At what strain along [0001] under uniaxial stress does ZnTe (P6_422) reach a volume per atom of 26.20 Å³, within 0.01 Å³? Calculations with HSE06 in the unnamed plane-wave code can answer that, as follows. Runs can be set up at 0, +0.75, +1.5 and +2.25 %, but not at any setting other than these.

The first run, at 0 %, gives 26.13 Å³. Here it helps to recall that stretching a crystal usually gives it more volume. The value is currently too low, so the next run uses +1.5 % and gives 26.27 Å³. Fitting a straight line to the last two runs gives roughly +0.75 %. Taking the nearest available setting, +0.75 %, the result is 26.20 Å³. That is within tolerance of the target, so the search stops here.

For reference, the table below lists every run from above in the order they were run.

```
strain (%)  volume per atom (Å³)
0                          26.13
1.5                        26.27
0.75                       26.20
```